**Log: density of Ba6InAg (P-6m2) as a function of pressure**

I want to find the pressure at which the density of Ba6InAg (P-6m2) reaches 5.664 g/cm³, within 0.020 g/cm³, using PBEsol calculations in the unnamed code. Runs are possible at 0, 0.5, 1 and 1.5 GPa and at no other setting.

At 0 GPa the result is 5.338 g/cm³.

Result is too low. From physics, pressure raises the density. Next I ran 0.5 GPa, and it gave 5.505 g/cm³.

A straight line through the last two runs reaches the target at about 0.98 GPa. The nearest setting available is 1 GPa, which gives 5.658 g/cm³.

Close enough to 5.664 g/cm³. Search done.